To find which of 8 crystals of space group Cc has an effective electron mass of 0.237 mₑ, within 0.020 mₑ, we run GLLB-SC calculations in GPAW on one candidate at a time. The crystal structures were relaxed beforehand with another method, PBEsol.

From earlier calculations we already know the minimum direct gap for each candidate:

| candidate | minimum direct gap (eV) |
|---|---|
| Si3Ge3N8 | 5.3 |
| Ga3P2N | 2.0 |
| Sr2SeSO2 | 2.6 |
| BaSeS | 2.1 |
| SiGeN2O | 6.2 |
| Hf2SiN4 | 4.3 |
| RbCdH2I3O | 4.4 |
| BaTeSe | 1.2 |

For crystals of space group Cc, earlier results suggest that the effective electron mass is mostly larger when the minimum direct gap is larger. We let this guide the search. We start with Sr2SeSO2. Its effective electron mass comes out as 0.729 mₑ. Too high. We pick a crystal with a smaller minimum direct gap, BaTeSe (1.2 eV), and get 0.148 mₑ. This lies below the target. A crystal with a larger minimum direct gap comes next, namely Ga3P2N (2.0 eV), and the result is 0.151 mₑ. Too low. We pick a crystal with a larger minimum direct gap, BaSeS (2.1 eV), and get 0.288 mₑ. After four runs, we stop. The results and the search rule point to a minimum direct gap between 2.0 eV and 2.1 eV for the wanted crystal. No candidate left untried has a value there. The nearest we found was 0.288 mₑ, for BaSeS.